Task: among 8 crystals that contain iron, identify one whose net spin moment per atom is 1.64 μB to within 0.05 μB. The net spin moment per atom is obtained with PBEsol calculations in SIESTA 5.4.2, one crystal at a time.

From earlier calculations, the densities of states near the Fermi level of the candidates are as follows.

```json
[
  {"candidate": "Mn2FePt3", "structure": "Pmmm", "DOS within 0.2 eV of the Fermi level (states/eV per atom)": 0.86},
  {"candidate": "MnFe3", "structure": "P4/mmm", "DOS within 0.2 eV of the Fermi level (states/eV per atom)": 0.98},
  {"candidate": "FeNi", "structure": "C2", "DOS within 0.2 eV of the Fermi level (states/eV per atom)": 0.80},
  {"candidate": "ZnFeO2", "structure": "P4/mmm", "DOS within 0.2 eV of the Fermi level (states/eV per atom)": 0.44},
  {"candidate": "Fe2CoPd", "structure": "P4/mmm", "DOS within 0.2 eV of the Fermi level (states/eV per atom)": 0.70},
  {"candidate": "FeRh", "structure": "CsCl type", "DOS within 0.2 eV of the Fermi level (states/eV per atom)": 1.03},
  {"candidate": "Fe3Sn", "structure": "Cu3Au type", "DOS within 0.2 eV of the Fermi level (states/eV per atom)": 0.81},
  {"candidate": "Fe2RuBiO6", "structure": "R3", "DOS within 0.2 eV of the Fermi level (states/eV per atom)": 0.51}
]
```

In earlier results for crystals that contain iron, the density of states near the Fermi level and net spin moment per atom mostly rise together, a higher density of states near the Fermi level going with a larger net spin moment per atom. This shapes the choice.

The first candidate is ZnFeO2. Its net spin moment per atom comes out at 0.74 μB. The result is too low, so a crystal with a higher density of states near the Fermi level comes next: FeNi, with a density of states near the Fermi level of 0.80 states/eV per atom. It gives 1.61 μB. The result agrees with the target of 1.64 μB within the tolerance, so this is the crystal sought.